### Mean nearest-neighbour distance of TaVO5 (P2_1/m) as a function of thickness of a film with (010) faces

The target is a mean nearest-neighbour distance of 1.801 Å for TaVO5 (P2_1/m), with a tolerance of 0.001 Å. The setting varied is thickness of a film with (010) faces, and each point is calculated with CHGNet 0.3.0 in the chgnet package. The accessible settings are limited to 3.7, 5.6, 7.4 and 9.3 Å.

The first run, at 3.7 Å, gives 1.782 Å. At the end of the range, the first run fell short of the target. That leaves the settings on one side only. With 5.6 Å, the result is 1.787 Å. The last step went the right way but not far enough. Going further, to 7.4 Å, gives 1.792 Å. The direction is right, so the search continues further, to 9.3 Å, and obtains 1.801 Å. With the result this close to 1.801 Å, within the tolerance, no further runs are needed. The search took four runs.